Searching among crystals of space group P31m for a target maximum zone-centre phonon frequency without LO shift

Using PBE in VASP, we compute the maximum zone-centre phonon frequency without LO shift of 15 crystals of space group P31m one by one until a candidate reaches 516.86 cm⁻¹ within 20.00 cm⁻¹.

Earlier calculations give the following values of bulk modulus for the candidates.

```json
[
  {"candidate": "Al3Ga2InSb6", "bulk modulus (GPa)": 46},
  {"candidate": "TiWN", "bulk modulus (GPa)": 272},
  {"candidate": "Al5InP6", "bulk modulus (GPa)": 79},
  {"candidate": "GaIn5P6", "bulk modulus (GPa)": 62},
  {"candidate": "Si5SnC6", "bulk modulus (GPa)": 196},
  {"candidate": "Al3Ga2InP6", "bulk modulus (GPa)": 77},
  {"candidate": "MgZn5O6", "bulk modulus (GPa)": 127},
  {"candidate": "Al5GaN6", "bulk modulus (GPa)": 190},
  {"candidate": "In6SbAs2P3", "bulk modulus (GPa)": 50},
  {"candidate": "Si5Sn", "bulk modulus (GPa)": 76},
  {"candidate": "Cd6TeSe2S3", "bulk modulus (GPa)": 47},
  {"candidate": "Zn3Si2GeN6", "bulk modulus (GPa)": 158},
  {"candidate": "ZrSi5C6", "bulk modulus (GPa)": 197},
  {"candidate": "Si5PbC6", "bulk modulus (GPa)": 188},
  {"candidate": "Al2Ga3InP3N3", "bulk modulus (GPa)": 104}
]
```

Earlier results for crystals of space group P31m show that those with a higher bulk modulus mostly have a higher maximum zone-centre phonon frequency without LO shift, and this guides the choice of candidates.

1. For GaIn5P6, the first candidate, the calculation gives 331.02 cm⁻¹.
2. This is too low, so we turn to a crystal with a higher bulk modulus: MgZn5O6, with a bulk modulus of 127 GPa, gives 517.60 cm⁻¹.

The crystal thus meets the target of 516.86 cm⁻¹, and no further candidate is needed.